Finding a crystal with a target transverse speed of sound among crystals with the rock-salt structure

We search 10 crystals with the rock-salt structure for a transverse speed of sound of 5.7 km/s, within 0.1 km/s, and calculate the transverse speed of sound for one candidate at a time with PET-OMat-S in UPET. The following table gives the mean atomic mass for each candidate, which is known before the search.

| candidate | mean atomic mass (u) |
|---|---|
| TiC | 30 |
| SrTe | 108 |
| SnO | 67 |
| ZnSe | 72 |
| AlP | 29 |
| HfB | 95 |
| TmN | 91 |
| SrO | 52 |
| YP | 60 |
| SnTe | 123 |

The choice follows a trend from earlier results. In crystals with the rock-salt structure, the transverse speed of sound is mostly lower when the mean atomic mass is higher.

We start with TmN, whose transverse speed of sound comes out at 3.5 km/s. This is below the target, so we pick a crystal with a lower mean atomic mass next: TiC, with a mean atomic mass of 30 u. It gives 5.7 km/s. The search stops here, after two runs, because this crystal meets the target closely enough.